**Target lattice parameter b of Ge2Se3S (C2): scan over share of Se replaced by As**

Calculations with r2SCAN in the unnamed plane-wave code were run for Ge2Se3S (C2) to find the share of Se replaced by As giving a lattice parameter b of 5.84 Å, within 0.01 Å. Runs were limited to 0, 4.17, 8.33 and 16.67 %, and the answer was sought among these settings only.

We started at 4.17 %, which gave 5.92 Å.

This came out too high, but one run alone did not show the direction, so a second run followed at 16.67 %, giving 5.84 Å.

This was within the tolerance, and the search ended there.